ZrTiO4 (P2/c): vary biaxial strain in the (010) plane until the volume per atom is 10.260 Å³ (tolerance 0.010 Å³). Calculated with PBEsol using Quantum ESPRESSO. Runs are available only at -3, -2, -1 and 0 %.

First run at 0 % gives 10.447 Å³. Because stretching a crystal usually gives it more volume, a value that is too high calls for a step toward -1 %. Run at -1 %: 10.352 Å³. Estimate by straight line: -2.0 %. Next run at -2 %: 10.262 Å³. Result 10.262 Å³ at -2 %, within tolerance. Search ends.

The runs so far are listed below in chronological order.

| strain (%) | volume per atom (Å³) |
|---|---|
| 0 | 10.447 |
| -1 | 10.352 |
| -2 | 10.262 |